# A wanted minimum direct gap within a set of crystals that contain gallium

The task is to find, among 12 crystals that contain gallium, one whose minimum direct gap is 3.6 eV to within 0.1 eV. Each candidate is calculated in turn with PBEsol in SIESTA 5.4.2. The structures used here had already been relaxed with another method, PBE. Here are the candidates together with their known mean atomic mass.

```
candidate  structure  mean atomic mass (u)
CsGaS2          C2/c                 66.69
AlGa5N6         P3m1                 38.30
Al3GaO6           Cm                 24.67
Ga2S3             Cc                 47.13
YGa3N4          R-3m                 44.26
Al3GaAs3P        R3m                 50.80
ScGaSnO5        P2/m                 39.17
Al2GaInO6         R3                 33.45
GaInN2          R-3m                 53.14
AlGa2InO6         Cm                 37.72
ScGaO3        I4/mcm                 32.54
Ga3AlN4         P3m1                 36.52
```

The search is guided by a trend seen in earlier results for crystals that contain gallium, where a higher mean atomic mass mostly goes with a smaller minimum direct gap.

1. The search starts at Ga2S3, and the minimum direct gap we obtain is 1.5 eV.
2. Since we are below the target, we move to a lower mean atomic mass. The candidate is Al3GaO6 (24.67 u), and it gives 3.6 eV.

This crystal meets the target of 3.6 eV within the tolerance, so it is the one we were looking for. The search took two runs.